Which of 12 crystals that contain oxygen reaches a density of 5.00 g/cm³, within 0.10 g/cm³? Each candidate is calculated in turn with PBEsol in VASP. Each candidate's mean atomic mass, known beforehand, is given below.

| candidate | structure | mean atomic mass (u) |
|---|---|---|
| Ba2LaAsO6 | Fm-3m | 58 |
| ScAgSn2O6 | I-42m | 49 |
| MoO2 | Fd-3m | 43 |
| Ba2GeO4 | I4/mmm | 59 |
| BaCr2SnO6 | P4/mmm | 46 |
| SrCaPt6O8 | Pm-3 | 89 |
| La2Si3N4O3 | P-42_1m | 39 |
| TaNbV2O8 | P-4m2 | 42 |
| YBiO3 | P3m1 | 69 |
| NaLaSO | P4/nmm | 52 |
| ErSbO4 | I-4m2 | 59 |
| In3ClO4 | P4/mmm | 55 |

In crystals that contain oxygen, as earlier results show, the density mostly rises with the mean atomic mass, being higher where the mean atomic mass is higher, and the choice follows this.

Starting with SrCaPt6O8, the result is 12.09 g/cm³.

Since the result is too high, La2Si3N4O3 is taken next, with its lower mean atomic mass of 39 u. It gives 5.03 g/cm³.

The result meets the target of 5.00 g/cm³ within the tolerance, so this is the crystal sought.